Our goal is a density of 9.262 g/cm³, within 0.200 g/cm³, among 11 crystals of space group Pmmm. We compute the density of one candidate after another with PBEsol in VASP.

Our starting point is the mean atomic mass of each candidate, listed below.

| candidate | mean atomic mass (u) |
|---|---|
| MgAl3B8 | 16.0 |
| Mn2FeNi12Pt | 66.6 |
| MnCoNi5Cu | 58.9 |
| Lu2CoRuC2 | 89.0 |
| CoNiIrMo | 101.4 |
| Al4CoNi2Cu | 43.5 |
| Ti2GeSnO8 | 34.6 |
| MnFe2CoNi4 | 57.5 |
| TiAlCoCu | 49.3 |
| ZrHfTa2Si4 | 93.0 |
| YSc2BN4 | 30.7 |

Earlier results for crystals of space group Pmmm show that those with a higher mean atomic mass mostly have a higher density. We use this to guide the choice.

For Lu2CoRuC2, our first candidate, the density is 10.347 g/cm³. That is too high, so we turn to a crystal with a lower mean atomic mass: Mn2FeNi12Pt, with 66.6 u. It gives 10.049 g/cm³. Too high. A lower mean atomic mass should help, so we try MnCoNi5Cu (58.9 u) and get 9.166 g/cm³. With this crystal the search is complete after three runs, since it is the one we are looking for.